The target is a lattice parameter a of 4.0666 Å for GaAuTe2 (R-3m). A deviation of up to 0.0070 Å is acceptable. We change the pressure and calculate with PBE+D3 in CP2K. Keep in mind that only a few settings are available. They are 0, 1, 2 and 4 GPa.

At 0 GPa, the first calculation yields 4.1263 Å. The current value is too high. Here the physics helps, since pressure usually shortens the lattice parameters. The next setting is therefore 2 GPa. It gives 4.0868 Å. The result got closer to the target. It still has not reached it. We go on to 4 GPa and get 4.0533 Å. Between 2 GPa and 4 GPa there are no more settings to try. The target of 4.0666 Å sits between their two results. Both results fall outside the tolerance. We report 4 GPa as the closest, with 4.0533 Å. A straight line through both results meets the target near 3.2 GPa.